### On the pressure required for a given lattice parameter b in B2PN (Cmm2)

The question addressed here is what pressure gives B2PN (Cmm2) a lattice parameter b of 6.185 Å, allowing a deviation of 0.040 Å. It is answered by calculations with PET-OMAD-S+D3(BJ) in UPET. The setting may take the values 0, 1.5, 3, 4.5 and 6 GPa and no others.

The first run, at 0 GPa, gives 6.920 Å. So far the value is too high. It is known that pressure usually shortens the lattice parameters. The search therefore continues with 1.5 GPa, and the result is 6.583 Å.

A linear estimate from the last two results places the target near 3.3 GPa, so the next run is made at 3 GPa, yielding 6.344 Å. From a linear estimate based on the last two runs, about 4.0 GPa is expected to give the target. The calculation is therefore run at 4.5 GPa and returns 6.185 Å. This value meets the target within the tolerance, and the search is therefore complete.